Which of 9 crystals that contain molybdenum has a volume per atom of 14.51 Å³, within 0.20 Å³? The volume per atom is calculated for one candidate at a time. The calculations use r2SCAN in the unnamed plane-wave code. Each candidate comes with a known mean atomic mass. The values are listed here.

| candidate | structure | mean atomic mass (u) |
|---|---|---|
| Cs2TlMoF6 | Fm-3m | 68.0 |
| Ta3MoSi2 | Fmm2 | 115.8 |
| LuVMo2 | P2/m | 104.5 |
| Ta2WMo | Heusler | 160.4 |
| WMoO6 | P4/nmm | 47.0 |
| TiCo2Mo | Cmmm | 65.4 |
| ZrMoN2 | P312 | 53.8 |
| TaW6Mo | R-3m | 172.5 |
| WMoSiN | Pmm2 | 80.5 |

Earlier results for crystals that contain molybdenum show a trend. Those with a higher mean atomic mass mostly have a larger volume per atom. This guides the choice.

The search begins with TiCo2Mo. The volume per atom is 12.71 Å³. The result is below the target. A crystal with a higher mean atomic mass is needed. LuVMo2 has a mean atomic mass of 104.5 u, and it gives 17.03 Å³. A linear estimate from the last two results gives a mean atomic mass of about 81.7 u. WMoSiN is nearest among those left. Its mean atomic mass is 80.5 u, and it gives 12.77 Å³. The search ends here without a match. The results so far and the guiding rule place the wanted mean atomic mass between 80.5 u and 104.5 u. No untried candidate falls in that range. The closest result came from WMoSiN, with 12.77 Å³.